This search covered 13 crystals with the Heusler structure and sought a lattice parameter a of 6.1598 Å, within 0.0400 Å. Each candidate was calculated individually with LDA using GPAW 26.7.0. The mean atomic mass, already known for every candidate, is listed in the following table.

```
candidate	mean atomic mass (u)
MnCrGa2	61.59
TiInAu2	139.16
HfAu2Sn	172.78
HgPd2Sb	133.80
TiGaAu2	127.88
HfAlNi2	80.71
TiAlAu2	117.20
LuInPd2	125.66
YCdAg2	104.26
Li2AgBi	82.68
LiNi2Sn	60.76
YAg2Sn	105.84
AlFe2Sn	64.35
```

For crystals with the Heusler structure, earlier results indicated that the lattice parameter a was mostly larger when the mean atomic mass was higher. The choice of candidates followed this trend.

1. First, 6.8263 Å was obtained for YAg2Sn.
2. The value lay above the target, and the search moved to a lower mean atomic mass. The candidate LiNi2Sn, with a mean atomic mass of 60.76 u, gave 5.8446 Å.
3. A linear estimate from the last two results indicated a mean atomic mass of about 75.23 u. The nearest remaining candidate, HfAlNi2 (80.71 u), yielded 5.9633 Å.
4. As the result was too low, YCdAg2 followed, with a higher mean atomic mass of 104.26 u. It gave 6.7665 Å.
5. The last two results, joined by a straight line, pointed to a mean atomic mass of about 86.47 u. Among those left, Li2AgBi was closest at 82.68 u, and it gave 6.5128 Å.

The search terminated after five runs without identifying the wanted crystal. Its mean atomic mass was constrained by the results and the guiding rule to lie between 80.71 u and 82.68 u, yet the untried candidates all lay outside this range. The result closest to it was 5.9633 Å, obtained for HfAlNi2.